Finding the biaxial strain in the (001) plane that gives Cs2TaNbO6 (Pmm2) a set minimum direct gap

Find, with WC in SIESTA, the biaxial strain in the (001) plane that gives Cs2TaNbO6 (Pmm2) a minimum direct gap of 2.440 eV within 0.010 eV. Runs can be made at -3.6, -2.4, -1.2 and 0 % only.

The run at 0 % comes out at 2.668 eV.

With the extreme setting the value is too high, which leaves settings on one side only. −1.2 % comes next and gives 2.592 eV.

A linear estimate puts the target at about −3.6 %, so −3.6 % is next and gives 2.437 eV.

This lies within the tolerance. Done after three runs.